Which biaxial strain in the (100) plane brings the phonon-limited hole mobility at 300 K in the strained plane of Sc2TeS2 (Immm) to 69 cm²/(V s), within 3 cm²/(V s)? Calculations with r2SCAN, carried out in VASP 6.6.1, settle this. Mobilities combine HSE06 bands (VASP) with GGA electron–phonon couplings (Quantum ESPRESSO). The settings open to calculation are 0, +1.5, +3 and +4.5 %.

We begin at +3 %. The result is 60 cm²/(V s). With the value below the target, a probe at 0 % follows. It returns 90 cm²/(V s). By a linear estimate, the target lies at about +2.1 %. The closest setting we can use is +1.5 %, which gives 75 cm²/(V s). The search therefore finds no suitable setting. The target of 69 cm²/(V s) lies between the results of the adjacent settings +1.5 % and +3 %. Both lie outside the tolerance. The closer one is +1.5 %, which yields 75 cm²/(V s). Interpolating linearly between the two gives about +2.1 %.